Finding a target volume per atom among crystals that contain tungsten

Which of 9 crystals that contain tungsten has a volume per atom of 15.5 Å³, within 0.2 Å³? The volume per atom is calculated with PBEsol in VASP, one candidate at a time.

The table below lists each candidate with its mean atomic mass, which is known in advance.

```
candidate  structure  mean atomic mass (u)
TiW             Pmmn                115.85
NbV2WSe8        Imm2                 84.20
W3Mo2Si10       Fmmm                 68.28
MnW        CsCl type                119.39
HfTi2WO8        C222                 48.84
ZrWSi4          F222                 64.57
Zr2W3N5       I4/mmm                 80.40
V2WN3          P-62c                 54.62
W3Mo2           Fmmm                148.68
```

Within crystals that contain tungsten, the volume per atom has mostly been larger where the mean atomic mass is higher, according to earlier results. This rule, limited to crystals that contain tungsten, steers the choice of candidates.

The first candidate is Zr2W3N5, with a volume per atom of 10.7 Å³. That is too low, so the next candidate has a higher mean atomic mass: MnW, with 119.39 u. It gives 13.1 Å³. Because this is too low, we try W3Mo2, which has a higher mean atomic mass (148.68 u), and obtain 15.6 Å³. The search ends with this crystal, after three runs.